To find which of 11 films with (11-20) faces reaches a surface energy of 1.32 J/m² (within 0.06 J/m²), I ran PBE in VASP on one candidate after another.

Here is the mean nearest-neighbour distance for each candidate, taken from earlier calculations:

| candidate | crystal structure | film | mean nearest-neighbour distance (Å) |
|---|---|---|---|
| LaYSb2(11-20) | R-3m | 9.0 Å | 3.0745 |
| ZnS(11-20) | P6_3mc | 7.7 Å | 2.2921 |
| TiSiC2(11-20) | R3m | 6.4 Å | 1.8811 |
| AlGa2In2P5(11-20) | R3m | 4.0 Å | 2.3708 |
| ZnCdO2(11-20) | P3m1 | 5.2 Å | 1.9851 |
| MgIn2N2(11-20) | R-3m | 6.7 Å | 2.1482 |
| SrZn2Sb2(11-20) | P-3m1 | 4.6 Å | 2.7937 |
| MgCdTe2(11-20) | P3m1 | 9.3 Å | 2.7821 |
| Mg3ZnO4(11-20) | P3m1 | 6.6 Å | 1.9272 |
| MgCdS2(11-20) | P3m1 | 6.2 Å | 2.4369 |
| NbMoCN(11-20) | P3m1 | 8.8 Å | 2.1060 |

Earlier results for films with (11-20) faces suggest that the surface energy is mostly lower when the mean nearest-neighbour distance is larger. That guided my choice.

1. The first candidate is TiSiC2(11-20), and its surface energy comes out as 1.91 J/m².
2. This is too high, so a crystal with a larger mean nearest-neighbour distance is next: ZnS(11-20), with 2.2921 Å. It gives 0.38 J/m².
3. The straight line through the last two points hits the target around a mean nearest-neighbour distance of 2.0396 Å. ZnCdO2(11-20) is closest among the rest, with 1.9851 Å, and gives 0.68 J/m².
4. To bring the value up, Mg3ZnO4(11-20) is chosen for its smaller mean nearest-neighbour distance (1.9272 Å). Result: 1.20 J/m².

Going through my results again, the search rule says the crystal I want should have a mean nearest-neighbour distance somewhere from 1.8811 Å to 1.9272 Å. I checked the candidates I haven't run yet, and none of them lands there. The closest value I have is 1.20 J/m², for Mg3ZnO4(11-20), so I'll leave the search at that.